Progress report: searching crystals that contain gallium for a given transverse speed of sound

This search covers 15 crystals that contain gallium. The target is a transverse speed of sound of 3.90 km/s, with a tolerance of 0.09 km/s, and I calculate the candidates singly with SG4 in VASP 6.6.1.

The mean atomic mass of each candidate is already known and is listed below.

| candidate | structure | mean atomic mass (u) |
|---|---|---|
| Ga3CuP2Te2 | P-4m2 | 74 |
| GaAgHg2Te4 | I-42m | 136 |
| Sc2ZnGa | P4/mmm | 56 |
| Al4GaAs3P2 | I-4m2 | 46 |
| GaHgSbSe | R3m | 118 |
| Sc2AlGa | P4/mmm | 47 |
| Al4GaSb2As3 | I-4m2 | 65 |
| Ga3InSb4 | P-43m | 101 |
| Ga3CuP2S2 | P-4m2 | 50 |
| Sc2GaCu | P4/mmm | 56 |
| GaHgSbTe | R3m | 130 |
| Mg2Al3GaO8 | R-3m | 23 |
| Ga2In5Sb7 | R3m | 112 |
| MgGa2O4 | spinel | 33 |
| Ga2TeS2 | I4_1md | 66 |

I used a trend from earlier results for crystals that contain gallium. Those with a higher mean atomic mass mostly have a lower transverse speed of sound.

The first candidate is Ga3CuP2Te2, with a transverse speed of sound of 2.55 km/s. The value is too low. So the next pick is Mg2Al3GaO8, whose mean atomic mass is lower, at 23 u. It gives 4.83 km/s. From a linear estimate over the last two runs, the mean atomic mass should be about 44 u. The closest remaining candidate is Al4GaAs3P2 at 46 u, which gives 3.42 km/s. A straight line through the last two results puts the target at a mean atomic mass of about 38 u. Of the remaining candidates, MgGa2O4 comes nearest (33 u), and it gives 3.86 km/s. This crystal meets the target of 3.90 km/s, and I stopped the search here.